We determine, with PBE calculations in CP2K, the strain along a shortest lattice vector under uniaxial stress that brings the band gap of GeSn3S8 (single layer) to 1.131 eV within 0.004 eV. The available settings are limited to 0, +1, +2 and +3 %.

We start at 0 %, which gives 1.164 eV. With the extreme setting already giving too high a value, only settings in one direction are left to test. Next is +1 %, with a result of 1.155 eV. A straight line through the two latest runs meets the target at roughly +3.7 %. The next run is therefore at +3 %, the nearest available setting, giving 1.081 eV. The last two runs, joined by a straight line, point to about +1.6 %. At +2 %, the nearest available setting, the result is 1.133 eV. With 1.133 eV at +2 %, the target of 1.131 eV is met after four runs.

Each run described above appears in the table below, in the order in which it was made.

```
strain (%)  band gap (eV)
0                   1.164
1                   1.155
3                   1.081
2                   1.133
```